# Crystals of space group R3m with a chosen minimum direct gap

Target: a minimum direct gap of 1.47 eV, within 0.10 eV. Candidates: 11 crystals of space group R3m. Method: LAK in VASP, one calculation at a time. Structures: relaxed first with PBEsol, a separate method.

The table gives the mean atomic mass, known for all candidates.

```
candidate     mean atomic mass (u)
Al2Ga3Sb5                       87
Ca3BiPO8                        38
Al2B3N5                         16
Ca3SbPO8                        31
BaSrBrN                         80
Ti5Pt5Si2Ge3                    99
ZnS                             49
Si3Ge5                          56
Ca3AsPO8                        27
Rb2TeBr3Cl3                     72
Cs2SI3Br3                      102
```

Earlier data on crystals of space group R3m help here. Those with a higher mean atomic mass tend to have a smaller minimum direct gap. So the mean atomic mass points to the next candidate. The first candidate is Rb2TeBr3Cl3. Its minimum direct gap comes out at 2.74 eV. Too high. Next comes a crystal with a higher mean atomic mass, Cs2SI3Br3 (102 u). Result: 1.41 eV. The result is within the tolerance. The search ends with this crystal.